# Search over biaxial strain in the (0001) plane for a target basal-plane lattice thermal conductivity at 300 K of Al4C3 (R-3m)

At which biaxial strain in the (0001) plane does Al4C3 (R-3m) reach a basal-plane lattice thermal conductivity at 300 K of 30 W/(m K), within 1 W/(m K)? This is determined by calculations with PBEsol in VASP. The data set contains runs at -2.4, -1.6, -0.8 and 0 % and at no other settings.

A first calculation at −1.6 % gives 34 W/(m K). Since the result exceeds the target and one run cannot show the trend, 0 % is tried next. Result: 26 W/(m K). A linear estimate based on the last two runs gives −0.80 %. The closest available setting is −0.8 %. It yields 30 W/(m K). This is within the tolerance, and the search ends.